The task for ZrTi2VC4 (C2/m) is to find the biaxial strain in the (001) plane that brings its volume per atom to 10.47 Å³, within 0.03 Å³, using PET-MAD-S 1.6 calculations in UPET. Of all possible settings, only -3.6, -2.4, -1.2 and 0 % can be used in a run.

The search starts at 0 %, which gives 10.66 Å³. Current result is too high, and stretching a crystal usually gives it more volume. That points to -2.4 %, which comes out at 10.29 Å³. From the last two runs, a linear estimate gives roughly -1.2 %. The closest setting that can be run is -1.2 %, and it yields 10.47 Å³. Close enough to 10.47 Å³. Done after three runs.